**Finding the biaxial strain in the (001) plane at which CsCl (rock salt) reaches a set electronic permittivity**

This search finds the biaxial strain in the (001) plane that gives CsCl (rock salt) an electronic permittivity of 2.478, within 0.005. Each run is a PBEsol calculation in VASP 6.6.1. The accessible settings are limited to -2, -1, 0, +1 and +2 %.

Starting at +2 %, the value is 2.452. Starting from an end of the range gave a value that was too low. All remaining settings lie on one side, and 0 % is next. The result is 2.500. Drawing a straight line through the last two points puts the target near +0.9 %. At +1 %, the nearest available setting, the value is 2.476. This matches the target within the tolerance. The search ends here, after three runs.